Screening films that contain potassium to match a target work function

In this example we had 13 films that contain potassium and wanted to find one with a work function of 6.2 eV, within 0.1 eV. We calculated the work function with PBEsol in the unnamed code, one candidate at a time. Before starting, we collected the mean nearest-neighbour distance of every candidate from earlier calculations, as shown in the following table.

| candidate | crystal structure | film | mean nearest-neighbour distance (Å) |
|---|---|---|---|
| CsKRhF6(10-10) | – | 10 Å, Cs at the surface | 2.12 |
| KNaRhF6(10-10) | – | 10 Å, Na at the surface | 2.05 |
| RbKSbCl6(111) | – | 12 Å, K at the surface | 2.70 |
| KHg2(100) | Imma | 10.2 Å | 3.16 |
| RbKRhF6(10-10) | – | 10 Å, Rb at the surface | 2.11 |
| KNi2Se2(100) | I4/mmm | 7.7 Å | 2.50 |
| Rb4K11Ba6Sb9(100) | – | 9 Å, Rb at the surface | 3.50 |
| KFe2As2(101) | I4/mmm | 3.6 Å | 2.50 |
| CsKNF(100) | – | 7 Å, K at the surface | 2.30 |
| K2RhF6(10-10) | P-3m1 | 4.9 Å | 2.09 |
| K5Ba2Sb3(100) | I4/mmm | 8.7 Å | 3.49 |
| KMnCoAs2(100) | I-4m2 | 7.6 Å | 2.50 |
| K11Ba6Na4Sb9(100) | – | 9 Å, Na at the surface | 3.44 |

Our choice was guided by earlier results for films that contain potassium. In those, a larger mean nearest-neighbour distance had mostly come with a smaller work function. As the first candidate we took K2RhF6(10-10). The result was 5.0 eV. Since the value was too low, the next candidate needed a smaller mean nearest-neighbour distance. We took KNaRhF6(10-10) (2.05 Å), which gave 6.2 eV. That was close enough, and we had found the crystal we were after.